In this protocol the pressure is varied until the elastic constant C44 of ZnPt (P4/mmm), calculated with PBEsol in VASP, matches 108.75 GPa within 0.90 GPa. The setup permits computations at 0, 2.5, 5 and 7.5 GPa, and no further settings are included in the series.

The search opens with a run at 0 GPa, which gives 91.02 GPa.

With the first run placed at the outermost setting and its result below the target, every remaining candidate lies on one side. The next step is 2.5 GPa, and it gives 96.87 GPa.

Fitting a straight line to the last two results suggests a setting of about 7.6 GPa. The run at 7.5 GPa, which is closest to this estimate, gives 108.31 GPa.

The target of 108.75 GPa is thus met within the tolerance, which concludes the search.